The question here is at which pressure the lattice parameter c of Ta3VO10 (Pm) reaches 12.526 Å, within 0.009 Å. We answer it with PBEsol calculations in VASP. The available settings are 0, 2.5, 5 and 10 GPa, and no others can be run.

The first result, at 0 GPa, is 12.715 Å.

Given that pressure usually shortens the lattice parameters, and with the last value too high, the search moves on to 2.5 GPa. That run gives 12.664 Å.

A linear estimate based on the last two runs lands at about 9.3 GPa. The run at the nearest setting, 10 GPa, gives 12.526 Å.

With that, the result is inside the tolerance and no further runs are needed.